**Target density of states near the Fermi level within crystals of space group C2/m: candidate search**

From 13 crystals of space group C2/m, a crystal with a density of states near the Fermi level of 0.14 states/eV per atom, within 0.02 states/eV per atom, is to be found. Candidates are calculated singly with RPBE in SIESTA. From previous calculations, the volume per atom is available for each candidate. These values are given below.

| candidate | volume per atom (Å³) |
|---|---|
| Al2Cu3 | 13.307 |
| Pb2BiAsS6 | 26.333 |
| NbMo7 | 16.321 |
| Ti2SiGe | 15.956 |
| TaMo7 | 16.331 |
| BaCu2As2 | 22.127 |
| BaPd2As2 | 22.828 |
| WMoSi4 | 13.790 |
| Al5NiCu2Rh2 | 14.440 |
| Al3Cu | 15.318 |
| Zr3HfC4 | 13.133 |
| BaNi2As2 | 21.238 |
| BaSrGa8 | 23.765 |

The choice is guided by a trend seen in earlier results for crystals of space group C2/m: the volume per atom and the density of states near the Fermi level mostly rise together.

The first candidate is Ti2SiGe, with a density of states near the Fermi level of 0.57 states/eV per atom.

Since the value is too high, Zr3HfC4 is calculated next for its smaller volume per atom of 13.133 Å³. The result is 0.15 states/eV per atom.

This matches 0.14 states/eV per atom within the tolerance, so the search is concluded with this crystal.